### Searching crystals that contain tin for a given density of states near the Fermi level

Out of 13 crystals that contain tin, we want the one with a density of states near the Fermi level of 0.40 states/eV per atom, within 0.02 states/eV per atom. Candidates are calculated in turn with PBE+D3(BJ), using VASP. We already have the mean nearest-neighbour distance for all candidates from earlier calculations. Here they are.

| candidate | mean nearest-neighbour distance (Å) |
|---|---|
| SnSe2 (P6_3/mmc) | 2.81 |
| ZnCdSn2O4 (Pmm2) | 2.10 |
| VSnS4 (C2/m) | 2.41 |
| ZrSnTe2Se2 (P2/m) | 2.79 |
| In4Au3Sn (P4mm) | 2.99 |
| VSnTe4 (P2/m) | 2.73 |
| Sn2TeSe3 (P3m1) | 2.87 |
| W2SnS6 (P3m1) | 2.47 |
| NbSnSe4 (P2/m) | 2.62 |
| MoSnSe4 (P-6m2) | 2.64 |
| Zn2Sn2Te3Se3 (Cm) | 2.60 |
| ZrSnSe2S2 (P3m1) | 2.62 |
| TiSnP2I2 (Pm) | 2.61 |

The choice follows a trend seen for crystals that contain tin. Earlier results show that a larger mean nearest-neighbour distance mostly comes with a higher density of states near the Fermi level.

1. We start with ZnCdSn2O4: 0.11 states/eV per atom.
2. Too low. We move to a larger mean nearest-neighbour distance and take W2SnS6, with 2.47 Å, which gives 0.07 states/eV per atom.
3. W2SnS6 went the wrong way despite its mean nearest-neighbour distance. So mean nearest-neighbour distance alone does not decide it, and the search goes on. Since that is too low, we choose Sn2TeSe3, with a larger mean nearest-neighbour distance of 2.87 Å, and obtain 0.51 states/eV per atom.
4. The linear estimate from the last two results is a mean nearest-neighbour distance of about 2.77 Å. Of those left, ZrSnTe2Se2 is nearest at 2.79 Å: 0.39 states/eV per atom.

The search ends with ZrSnTe2Se2 at 0.39 states/eV per atom, after four runs.